The question addressed here is what biaxial strain in the (001) plane gives ZrNbCrN3 (Imm2) a maximum atomic spin moment of 2.230 μB, within 0.004 μB. It is answered by a sequence of PBEsol calculations in VASP. Calculations are available only at the following settings: -2.25, -1.5, -0.75 and 0 %.

Starting at 0 %, the value obtained is 2.285 μB.

At the extreme setting used first, the value was too high. This leaves only the settings on one side to be tried. The run at -1.5 % gives 2.231 μB. This value meets the target of 2.230 μB within the tolerance, which concludes the search.